**Finding the biaxial strain in the (0001) plane that gives Sc2GaInO6 (R3) a target minimum direct gap**

Calculations with PBE in VASP are used to find out at which biaxial strain in the (0001) plane the minimum direct gap of Sc2GaInO6 (R3) equals 2.954 eV, to within 0.005 eV. Runs are available only at the following settings: 0, +0.5, +1 and +1.5 %.

At 0 %, the first calculation gives 3.055 eV. Because the first run was made at an extreme setting and came out too high, every remaining choice lies on one side of it. The workflow therefore moves to +1 %, and this run returns 2.989 eV. From the last two runs, a linear estimate puts the target at about +1.53 %. The run is made at +1.5 %, the nearest available setting, and gives 2.952 eV. That is close enough to the target of 2.954 eV, and the search stops after three runs.